# Finding the biaxial strain in the (0001) plane at which ScAlN2 (R-3m) reaches a target density

For ScAlN2 (R-3m), we look for the biaxial strain in the (0001) plane that gives a density of 4.199 g/cm³ within 0.010 g/cm³. Each run is a calculation with PBEsol in VASP 6.6.1. Calculations can be carried out only at the following settings: -1.6, -0.8, 0, +0.8 and +1.6 %.

The first run, at 0 %, gives 4.252 g/cm³. The value obtained so far is too high. Since stretching a crystal usually lowers its density, the next run uses +1.6 %, which gives 4.144 g/cm³.

According to a straight line through the last two points, the target lies at roughly +0.79 %. At +0.8 %, the nearest available setting, the value is 4.198 g/cm³. The result falls within the tolerance, and the search stops after three runs.